Setting biaxial strain in the (0001) plane so that Hf2Se3S (P3m1) has the wanted volume per atom

Search over biaxial strain in the (0001) plane for Hf2Se3S (P3m1): the volume per atom should come to 24.447 Å³ within 0.030 Å³. Calculations: optB88-vdW, CP2K. Calculations can be done at -1.5, -1, -0.5 and 0 % only.

The first run, at 0 %, gives 24.805 Å³. The value so far is too high. Since stretching a crystal usually gives it more volume, the next setting is -1 %, which gives 24.433 Å³. This meets the target within the tolerance, and no further runs are needed. An interpolation between runs gives about -0.962 % for exactly 24.447 Å³.